A target band gap among crystals that contain fluorine

Among 15 crystals that contain fluorine, we seek one with a band gap of 5.448 eV, allowing a deviation of 0.300 eV. Each candidate is calculated separately with PW91, using FLEUR MaX-R8.1. The crystal structures used here had already been relaxed with PBE before these calculations were run. For every candidate, the mean atomic mass is known in advance and is listed in the following table.

| candidate | structure | mean atomic mass (u) |
|---|---|---|
| PbF2 | fluorite | 82 |
| Na2BrF | Pmmn | 36 |
| LiAlF4 | R-3m | 18 |
| K2SiF6 | Fm-3m | 24 |
| CaClF | P4/nmm | 32 |
| CsAgF2 | R-3m | 70 |
| CsNaF2 | R-3m | 48 |
| Ag2SiF6 | Fm-3m | 40 |
| Cs2SiF6 | Fm-3m | 45 |
| KZnF3 | cubic perovskite | 32 |
| CsCuF2 | R-3m | 59 |
| CsAuF2 | R-3m | 92 |
| LuF3 | ReO3 type | 58 |
| CsHgF3 | cubic perovskite | 78 |
| RbZnF3 | cubic perovskite | 42 |

For crystals that contain fluorine, earlier results show that the mean atomic mass and the band gap mostly move in opposite directions, with a higher mean atomic mass usually meaning a smaller band gap. This pattern guided which candidates were tried. The search begins with Ag2SiF6, and the calculation gives 2.395 eV. Being below the target, this calls for a lower mean atomic mass. The next candidate is therefore LiAlF4, whose mean atomic mass of 18 u leads to 6.470 eV. A linear estimate from the last two results suggests a mean atomic mass of about 24 u. Among the crystals not yet calculated, K2SiF6 is the closest, at 24 u, and its result is 7.285 eV. Contrary to the rule of thumb, K2SiF6 took the value further from the target. The mean atomic mass evidently does not decide the outcome by itself, and the search goes on. To bring the value down, the search turns to Na2BrF, which has a higher mean atomic mass of 36 u. Its result is 3.283 eV. That result is too low, so the next candidate is a crystal with a lower mean atomic mass: CaClF, whose mean atomic mass is 32 u. It gives 5.654 eV. This crystal is therefore the one the search was looking for, found after five runs.